Which biaxial strain in the (10-10) plane gives Sc4InN5 (R-3m) a volume per atom of 11.97 Å³, within 0.02 Å³? Calculations with PBE in VASP will tell us. Our options for the calculation are -0.75, 0, +0.75 and +1.5 %. Any answer has to be one of these.

First we try 0 %, which gives 11.83 Å³. Here is the reasoning. The value is too low, and stretching a crystal usually gives it more volume. Following that, we pick +1.5 % and get 12.10 Å³.

A linear estimate from the last two runs points to about +0.78 %. Taking the nearest available setting, +0.75 %, we get 11.97 Å³. Here the result is inside the tolerance, and the search is done after three runs.

Putting it all together, this table has each run in sequence, first to last.

```
strain (%),volume per atom (Å³)
0,11.83
1.5,12.10
0.75,11.97
```